# Looking through crystals that contain silicon for the right density

My goal was to find, among 11 crystals that contain silicon, one whose density comes to 10.33 g/cm³ within 0.30 g/cm³. I ran PBE calculations in VASP 6.6.1 for one candidate at a time.

These are the candidates, each with its known mean atomic mass:

\begin{tabular}{lr}
\hline
candidate & mean atomic mass (u) \\
\hline
Pt8Si3Ge (Pm) & 143 \\
CoPt3Si4 (I4mm) & 95 \\
ZrHfSi2 (Pmmn) & 81 \\
Hf4Ti4Si5 (Cmmm) & 80 \\
ZrTiSi2 (Pmmn) & 49 \\
Mo4SiGe7 (Pm) & 77 \\
Si2GeSnO8 (Cmm2) & 31 \\
Mo2SiC (P-6m2) & 58 \\
Hf4ZnSi (I422) & 135 \\
PdPtSi2 (P4/mmm) & 89 \\
Si8Ge3C3 (Cm) & 34 \\
\hline
\end{tabular}

The choice was guided by earlier results on crystals that contain silicon: those with a higher mean atomic mass mostly also have a higher density.

The first candidate was Mo2SiC. Its density is 7.66 g/cm³.

That was too low. I tried PdPtSi2 next, with a mean atomic mass of 89 u, which is higher, and found 10.23 g/cm³.

So this is the crystal I was looking for, and I stopped after two runs.